We determine, through calculations with PBEsol in Quantum ESPRESSO, the share of P replaced by Bi at which the mean nearest-neighbour distance of PtP2 (Pa-3) equals 2.6504 Å within 0.0400 Å. Only the settings 0, 25, 62.5, 75 and 100 % were available for the calculations, and any answer must be drawn from them.

We begin at 62.5 %, which yields 2.5348 Å. This is too low, and a single run does not show which way to go, so a second run is made at 0 %. It gives 2.2544 Å.

A straight line through the last two runs reaches the target at about 88 %. The nearest available setting is 100 %, which gives 2.7795 Å. Drawing a straight line through the last two results places the target near 75 %. The run at 75 %, the nearest possible setting, gives 2.5707 Å. No setting reached the target. The neighbouring settings 75 % and 100 % bracket 2.6504 Å, but neither result falls within the tolerance. The closer of the two is 75 %, at 2.5707 Å, and a straight line between the two results reaches the target at about 85 %.

The table below lists every run described above, in the order in which it was made.

| share replaced (%) | mean nearest-neighbour distance (Å) |
|---|---|
| 62.5 | 2.5348 |
| 0 | 2.2544 |
| 100 | 2.7795 |
| 75 | 2.5707 |